**The volume per atom of AlP (zinc blende) as a function of pressure**

This section reports on a search for the pressure at which AlP (zinc blende) attains a volume per atom of 20.35 Å³, with a tolerance of 0.06 Å³. All runs use optB86b-vdW in VASP. The runs are restricted to 0, 1.5, 3 and 6 GPa, and no other settings are available.

The initial run was made at 0 GPa and produced 20.67 Å³. It is established that pressure lowers the volume per atom. Given that the value so far is too high, the next setting to examine is 1.5 GPa, and its result is 20.32 Å³. This lies within the tolerance of the target, and the search is concluded after two runs. Between the runs, an interpolation places the exact value of 20.35 Å³ at about 1.37 GPa.